**Finding a crystal with a wanted interlayer binding energy among sheets that contain tellurium**

We want to find, among 11 sheets that contain tellurium, one with an interlayer binding energy of 0.387 J/m² give or take 0.009 J/m². Each candidate is calculated in turn using VASP 6.6.1 with PBE+D3(BJ). Here is the layer spacing for each candidate, as found in earlier calculations.

```
candidate                              form  layer spacing (Å)
InTe                   parallel, Te over In              8.707
MoTe2                  parallel, Te over Te              7.635
GaInTeSe               parallel, Te over In              8.316
SiTe2               turned 180°, Te over Te              7.225
MoTeS                turned 180°, S over Te              7.040
BiAsTeSe2           turned 180°, Te over Se             10.486
SnTeSe              turned 180°, Te over Te              5.981
Pt2TeSe                parallel, Se over Te              6.830
Bi2Te3     turned 180°, Te over a deeper Te             10.357
HfTe2         parallel, Te over a deeper Te              6.617
InSbTeSe2              parallel, Te over In              9.676
```

Previous results for sheets that contain tellurium show interlayer binding energy mostly decreasing as layer spacing increases, so the candidates are chosen with that in mind.

Our first calculation is for GaInTeSe, with a result of 0.300 J/m². The result is below the target. Next is MoTeS, whose layer spacing is smaller at 7.040 Å, and it comes out at 0.382 J/m². Since the value is within the tolerance, this is the crystal the search was meant to find.